This entry identifies which of 8 crystals that contain tantalum has an effective hole mass of 4.964 mₑ, within 0.020 mₑ. It calculates the effective hole mass for one candidate at a time with PBEsol in Quantum ESPRESSO 7.5.

The table below lists the band gap for each candidate, taken from earlier calculations.

```json
[
  {"candidate": "YTaSiGeO8", "structure": "I-4m2", "band gap (eV)": 3.54},
  {"candidate": "CaTa2O6", "structure": "P4_2/mnm", "band gap (eV)": 2.70},
  {"candidate": "CaTa2O6", "structure": "P-31m", "band gap (eV)": 4.21},
  {"candidate": "RbLiTa2O6", "structure": "R3m", "band gap (eV)": 2.58},
  {"candidate": "TaNbIn2O8", "structure": "P2", "band gap (eV)": 3.39},
  {"candidate": "Li2TaPO6", "structure": "R3", "band gap (eV)": 3.70},
  {"candidate": "YTaO4", "structure": "I4_1/amd", "band gap (eV)": 4.39},
  {"candidate": "RbLiTa2O6", "structure": "R32", "band gap (eV)": 2.34}
]
```

The search relies on a trend from earlier results for crystals that contain tantalum: where the band gap is larger, the effective hole mass is mostly larger as well. A calculation for CaTa2O6 (P4_2/mnm), the first candidate, gives an effective hole mass of 2.498 mₑ. Since the value lies below the target, the search picks YTaO4, whose band gap of 4.39 eV is larger. It gives 4.964 mₑ. The crystal therefore fits the target, which ends the search.